### Matching a chosen volume per atom within a set of crystals that contain silicon

We calculate the volume per atom of 11 crystals that contain silicon with PBEsol+D4 in GPAW, one candidate at a time, until one comes within 0.3 Å³ of 10.4 Å³. To guide the choice, here is the known mean atomic mass of each candidate.

```
candidate,structure,mean atomic mass (u)
Mo3Si,Pm-3n,79
SiC,wurtzite,20
SiO2,rutile,20
SiO2,P6_422,20
Ni3Si,Cu3Au type,51
SiTe2,CdI2 type,94
Zr2AlSi,Amm2,59
CoSi2,fluorite,38
MgSi,P4/mmm,26
Ti3Si,Fm-3m,43
NiSi2,fluorite,38
```

Among crystals that contain silicon, a higher mean atomic mass has mostly gone with a larger volume per atom in earlier results, and the search uses this to choose candidates.

1. The first candidate is Ti3Si, and its volume per atom comes out at 14.8 Å³.
2. Above target. Going to a lower mean atomic mass, we calculate SiC (20 u) and get 10.3 Å³.

This crystal meets the target within the tolerance. The search took two runs in total.